**Selecting from films that contain indium by ionisation energy**

We now ask which of 13 films that contain indium has an ionisation energy of 5.14 eV, within 0.03 eV, calculating the ionisation energy for one candidate at a time with PBEsol in SIESTA. The geometries entering these calculations come from a prior relaxation with r2SCAN.

Earlier calculations provide the band gap for each of the candidates, and we collect these values in the table that follows.

```
candidate            crystal structure    film  band gap (eV)
AlInSbP(11-20)                     R3m   8.5 Å           1.11
ScInO3(11-20)                     P3m1   8.4 Å           2.10
InAlN2(11-20)                      R3m   5.0 Å           0.48
InN(10-10)                    wurtzite  12.3 Å           0.30
GaIn4As5(11-20)                    R3m   4.2 Å           1.68
ScInN2(010)                     Pmc2_1  18.3 Å           1.23
Ga2In3Sb2As3(11-20)                R3m   8.6 Å           0.90
AlGaInAs3(11-20)                  P3m1   8.3 Å           1.19
Ga2InSb3(010)                     Imm2  13.5 Å           0.58
In5P3N2(11-20)                     R3m   7.8 Å           0.70
Al2In2P3N(11-20)                  P3m1   7.7 Å           1.20
In3AsPN(11-20)                    P3m1   7.9 Å           0.66
AlGaIn2P4(010)                      Cm   6.0 Å           0.60
```

Earlier results for films that contain indium show that those with a larger band gap mostly have a higher ionisation energy, and this guides our choice among the candidates. The first candidate is Ga2InSb3(010), and the calculation gives an ionisation energy of 4.42 eV. As the last result is too low, we pick ScInO3(11-20), whose band gap of 2.10 eV is larger, and find 5.81 eV. A straight line through the last two results puts the target at a band gap of about 1.37 eV. Of the crystals left, ScInN2(010) comes nearest, with 1.23 eV, and it gives 5.15 eV. That falls within the tolerance, so the search ends here with this crystal after three runs.